# Finding the pressure that gives Ba3ZrTi2O9 (Pmm2) a target lattice parameter b

Which pressure brings the lattice parameter b of Ba3ZrTi2O9 (Pmm2) to 11.8830 Å, within 0.0100 Å? The answer is sought with PBE in GPAW 26.7.0. Calculations are available only at the following settings: 0, 4, 8 and 16 GPa.

Starting at 0 GPa, the run gives 12.1674 Å. So far the result is too high. It is known that pressure usually shortens the lattice parameters. The search therefore continues with 4 GPa and obtains 12.0893 Å. The last two runs, joined by a straight line, point to about 14.6 GPa. The run at 16 GPa, the nearest setting, gives 11.8846 Å. This lies within the tolerance of the target, so the search ends after three runs.